We search 13 films that contain tellurium for an electron affinity of 3.3 eV, allowing 0.1 eV. The electron affinity of each candidate is computed separately with HSEsol in VASP 6.6.1. The crystal structures had been relaxed with PBEsol before these calculations.

Below is the band gap of each candidate, as obtained in earlier calculations.

| candidate | crystal structure | film | band gap (eV) |
|---|---|---|---|
| Bi4Te3(11-20) | R-3m | 8.9 Å | 0.305 |
| Ge5Te2Se2S(010) | Cm | 8.0 Å | 1.127 |
| InTe(010) | C2/m | 4.5 Å | 1.255 |
| RbInTe2(101) | – | 8 Å, Rb at the surface | 2.080 |
| Pb2TeS(11-20) | R-3m | 8.7 Å | 1.597 |
| Sc2GeTe2Se2(100) | Imm2 | 8.4 Å | 1.004 |
| CdHg2Te3(11-20) | P3m1 | 9.2 Å | 1.455 |
| BiSbTeO2(101) | – | 8 Å, Sb at the surface | 1.432 |
| Hg5Te4Se(010) | Cm | 9.1 Å | 1.217 |
| Sn2Sb2Te5(010) | Cm | 12.4 Å | 0.837 |
| MgZnTe2(11-20) | R3m | 6.6 Å | 2.545 |
| Zn2TeSe(11-20) | P3m1 | 8.3 Å | 2.832 |
| Sn2TeSe(11-20) | R-3m | 8.7 Å | 0.900 |

Candidates are chosen using a trend seen in earlier results for films that contain tellurium. Those with a larger band gap mostly show a smaller electron affinity.

The first candidate is CdHg2Te3(11-20), and its electron affinity comes out as 4.1 eV. This is too high, so the next candidate has a larger band gap: Zn2TeSe(11-20), with 2.832 eV. It gives 3.3 eV. That meets the target of 3.3 eV within the tolerance. The search ends here, after two runs.